Tuning the volume per atom of GaSb (zinc blende) through the share of Sb replaced by As

The aim of this part of the work was to locate the share of Sb replaced by As for which the volume per atom of GaSb (zinc blende) equals 27.50 Å³ within a tolerance of 0.30 Å³. The calculations were carried out with PET-MAD-S 1.6 in UPET 0.3.1. Since runs are possible only at 0, 25, 50, 75 and 100 %, the answer is restricted to these values.

An initial calculation at 75 % yields 24.29 Å³.

Being too low, this result called for a second run to establish the direction of change. At 25 %, we obtain 27.31 Å³. This is close enough to the target of 27.50 Å³ to fall within the tolerance, which ended the search.